Biaxial strain in its plane required for a given mean nearest-neighbour distance in WSeS (single layer)

The biaxial strain in its plane at which WSeS (single layer) attains a mean nearest-neighbour distance of 2.476 Å, within 0.001 Å, is sought through calculations with PBE in Quantum ESPRESSO 7.5. The computed data cover only the settings 0, +0.8, +1.6 and +3.2 %.

Run one, at 0 %, gives 2.466 Å.
The value so far is too low. Since stretching a crystal usually moves its atoms apart, the next run uses +0.8 %, which gives 2.471 Å.
By a straight line through the two latest runs, the target lies at about +1.60 %, so +1.6 % is next, giving 2.477 Å.
This meets the target within the tolerance and concludes the search.